Calculations with PBE in Quantum ESPRESSO 7.5 determine which biaxial strain in the (0001) plane brings the band gap of Li2NbBiO6 (R-3) to 1.069 eV, within 0.010 eV. For this search, runs are limited to 0, +1.5, +3 and +4.5 %.

The search starts at 0 %, which gives 1.208 eV.

The first run used the outermost setting and gave a value that is too high. Only settings on one side remain, so the next run uses +1.5 %. It gives 1.151 eV.

Fitting a straight line to the last two results puts the target near +3.7 %. The run is made at +3 %, the nearest available setting, and gives 1.073 eV.

That lies within the tolerance, so no further run is needed. Total: three runs.